This search goes through 12 crystals of space group R3m, calculating one effective electron mass at a time with r2SCAN in VASP, until one comes within 0.050 mₑ of 0.215 mₑ. The band gap of each candidate is known from earlier calculations and is listed below.

```
candidate,band gap (eV)
ZrHf2Ti2O10,2.122
GaInS2,0.683
Ga3In2N5,0.514
GaInP2,1.078
Cd2SnPb2S5,0.751
ZnAl3GaCdO8,3.510
MgAlGaO4,3.680
ScBN2,2.872
Si6SnC7,0.978
Al3GaSb3As,0.624
Zn2Hg2SeS3,0.567
HfSn3Se4S4,0.543
```

We can narrow the search with a trend seen in earlier results for crystals of space group R3m: those with a larger band gap mostly also have a larger effective electron mass.

1. We begin with Zn2Hg2SeS3. Its effective electron mass comes out as 0.080 mₑ.
2. That is too low. Moving to a larger band gap, we take Si6SnC7, whose band gap is 0.978 eV. Its result is 0.394 mₑ.
3. From a linear estimate, a band gap of about 0.744 eV should hit the target. Of the remaining crystals, Cd2SnPb2S5 is closest at 0.751 eV, and its result is 0.224 mₑ.

With a result this close to 0.215 mₑ, this crystal is the answer, found after three runs.